Among 13 crystals that contain tellurium, which one has a band gap of 0.655 eV, within 0.070 eV? To answer this, we calculate the band gap with PBEsol in Quantum ESPRESSO, one candidate after another. Earlier calculations give the mean nearest-neighbour distance for every candidate. The following table lists them.

| candidate | structure | mean nearest-neighbour distance (Å) |
|---|---|---|
| MnNiTe2 | R-3m | 2.682 |
| CdTe | R3m | 2.815 |
| SrTe2C2N2 | C2/c | 1.637 |
| Be4Te3S | P-43m | 2.262 |
| Cd2HgTe3 | P3m1 | 2.818 |
| CdHg3Te3Se | P4/mmm | 2.959 |
| Hg5Te3Se2 | R3m | 2.723 |
| TaNbTe5Se3 | P1 | 2.739 |
| Al4TeSeS2 | Pm | 2.363 |
| Mg3CdTe3Se | P4/mmm | 2.916 |
| ZnIn2Te4 | I-4 | 2.696 |
| MnCdTeSe | R3m | 2.622 |
| Cd4HgTe5 | Cm | 2.816 |

For crystals that contain tellurium, earlier results indicate that the mean nearest-neighbour distance and the band gap tend to move in opposite directions. This informs which candidate to try.

1. The starting candidate is ZnIn2Te4. The value obtained is 0.844 eV.
2. The value is too high. A larger mean nearest-neighbour distance is called for, so CdTe comes next (2.815 Å). The result is 0.638 eV.

With this result the target is met. The search ends here.